At which biaxial strain in the (110) plane does the density of NiPt3 (Cu3Au type) reach 18.767 g/cm³, to within 0.010 g/cm³? We answer this with PBE calculations in Quantum ESPRESSO. The set of possible settings is limited to -3.6, -2.4, -1.2 and 0 %.

Starting at -1.2 %, we get 18.601 g/cm³.

So far the result is too low, and stretching a crystal usually lowers its density. That points to -3.6 % as the next setting. It gives 18.772 g/cm³. The result lies within the tolerance, and the search is done after two runs.